Search over pressure for the change in volume per atom of RuSe2 (Pa-3)

Target for RuSe2 (Pa-3): change in volume per atom of -2.9 %, tolerance 0.1 %. The setting varied is pressure. Calculations use PET-OMAD-S in UPET. Only 1.5, 3, 4.5 and 6 GPa are open for calculation.

At 1.5 GPa the result is -1.0 %. Starting at an end of the range gave a value that was too high. That leaves settings on one side only. The next run uses 3 GPa and gives -1.9 %. A straight line through the last two runs reaches the target near 4.7 GPa. Nearest available setting 4.5 GPa gives -2.8 %. This is within tolerance of the target, so the search ends.